## Searching among crystals that contain lead for a prescribed formation energy

Which of 12 crystals that contain lead has a formation energy of -0.4545 eV/atom, within 0.0300 eV/atom? We calculate the formation energy one candidate at a time with PET-MAD-S 1.6 in UPET.

The table lists the volume per atom for every candidate, taken from previous calculations.

| candidate | structure | volume per atom (Å³) |
|---|---|---|
| In5Pb3 | C222 | 28.45 |
| Sn2Pb2SeS3 | R3m | 26.43 |
| Si4GePb | P3m1 | 23.71 |
| PbSe | CsCl type | 26.64 |
| Si3Pb3N8 | Pm | 13.79 |
| Si4Ge6SnPb | Pmm2 | 23.95 |
| CsPbI3 | cubic perovskite | 51.14 |
| Si3Ge4Pb | P3m1 | 23.86 |
| Pb3TeSe2 | P-6m2 | 38.63 |
| ZnPbSbP | Pmm2 | 28.26 |
| K2Na2Pb2PN3 | Fmm2 | 23.13 |
| ScPb2BiS6 | Fm-3m | 25.64 |

Guided by earlier results for crystals that contain lead, in which the formation energy is mostly lower where the volume per atom is larger, the search proceeds accordingly. We start with ZnPbSbP, which gives -0.0145 eV/atom. Since the value lies above the target, we choose In5Pb3, a crystal with a larger volume per atom (28.45 Å³). It returns 0.0198 eV/atom. Against expectation, the value for In5Pb3 moved away from the target, showing that volume per atom is not all that counts. To lower the result, the search moves to a larger volume per atom with Pb3TeSe2 (38.63 Å³), which gives -0.4702 eV/atom. This crystal meets the target of -0.4545 eV/atom within the tolerance, so the search stops here.